The aim of this series is to determine at which share of Si replaced by Sb the lattice parameter b of Si2GeN4 (Pm) reaches 3.044 Å, within 0.003 Å. Calculations with PET-OMat-S in UPET 0.3.1 are used to answer this. The available settings are limited to 0, 8.33, 12.5 and 25 %, and calculations at intermediate values are not possible.

The initial run was made at 12.5 % and produced 3.033 Å. The value falls short of the target, but from one run it cannot be told which way to go. A second calculation at 8.33 % was carried out for this reason and yielded 3.015 Å. The last step went in the wrong direction, so the next run was made on the other side, at 25 %. It gave 3.050 Å. No setting meets the tolerance. The neighbouring settings 12.5 % and 25 % give results on either side of the target of 3.044 Å, but neither lies close enough to it. The closer of the two is 25 %, at 3.050 Å. Linear interpolation between the two results places the target at approximately 20.6 %.